**Which of the crystals of three elements reaches the wanted effective hole mass**

The goal is to find, among 12 crystals of three elements, one with an effective hole mass of 0.664 mₑ ± 0.080 mₑ. Each candidate is calculated with mBJ in VASP 6.6.1. All calculations start from structures relaxed with r2SCAN. For each candidate, the band gap is already known from previous calculations:

```
candidate         structure  band gap (eV)
Ga3As2P              Cmc2_1          1.757
CaZrO3                 Cmcm          4.641
LaAuO2             P6_3/mmc          3.556
MgZnO2                   Cm          3.911
AgNbO3     cubic perovskite          1.666
LaLuO3                 P3m1          4.848
SrCa2S3               P-3m1          3.483
ZnSe3C                 R-3c          0.677
HfZnN2             I4_1/amd          1.977
NbVO5                    Cm          2.595
Li7VO6                   R3          2.883
Sc5InN6                  Cm          2.109
```

For crystals of three elements, earlier results link a larger band gap to a larger effective hole mass in most cases. This trend guides which candidate is tried next.

The search begins with LaAuO2, whose effective hole mass is 2.836 mₑ.

Above the target, so the search turns to a smaller band gap. ZnSe3C, at 0.677 eV, yields 0.582 mₑ.

The value falls short. Ga3As2P, with a larger band gap of 1.757 eV, is tried next and gives 0.264 mₑ.

Ga3As2P goes against the rule of thumb: its result is further from the target, so other factors besides the band gap matter. Since the value is too low, we choose NbVO5, whose band gap is larger at 2.595 eV. The result is 2.584 mₑ.

The last two results, on a straight line, reach the target at a band gap of about 1.901 eV. We take HfZnN2 (1.977 eV), the nearest remaining, and get 0.643 mₑ.

It is the crystal that was looked for, found after five runs.